The question addressed here is which of 12 crystals of space group P-3m1 has a density of 3.263 g/cm³, within 0.300 g/cm³. The density is calculated for one candidate at a time with PBE in ABINIT 10.8.3.

Each candidate's mean atomic mass has been determined previously and is shown below.

<table>
<tr><th>candidate</th><th>mean atomic mass (u)</th></tr>
<tr><td>Al2CuRu3</td><td>70.12</td></tr>
<tr><td>AlAgTe2</td><td>97.51</td></tr>
<tr><td>TaW3N4</td><td>98.56</td></tr>
<tr><td>Ca2NF</td><td>28.29</td></tr>
<tr><td>Ti2CrN3</td><td>31.63</td></tr>
<tr><td>BaCd2As2</td><td>102.40</td></tr>
<tr><td>BaCd2Sb2</td><td>121.13</td></tr>
<tr><td>YGe2Pb2</td><td>129.71</td></tr>
<tr><td>BaCd2P2</td><td>84.82</td></tr>
<tr><td>NaLiMg2Pd2H6</td><td>24.79</td></tr>
<tr><td>TaAl</td><td>103.97</td></tr>
<tr><td>NaLiSn4O6</td><td>50.06</td></tr>
</table>

Among crystals of space group P-3m1, previous calculations indicate that a higher mean atomic mass generally accompanies a higher density. The search is directed accordingly.

Starting with YGe2Pb2, the calculated density amounts to 7.425 g/cm³.

Since the value exceeds the target, the search turns to a crystal with a lower mean atomic mass, namely BaCd2P2 (84.82 u). The result is 5.379 g/cm³.

The last two results, taken along a straight line, suggest a mean atomic mass near 38.39 u. Among those not yet calculated, Ti2CrN3 comes closest at 31.63 u. Its result is 5.622 g/cm³.

The calculation for Ti2CrN3 departs from the target rather than approaching it. This indicates that other factors besides the mean atomic mass play a part. The search goes on. As the result is too high, NaLiMg2Pd2H6 is chosen next, its mean atomic mass of 24.79 u being lower. It produces 3.454 g/cm³.

This crystal is therefore the one sought, and the search concludes.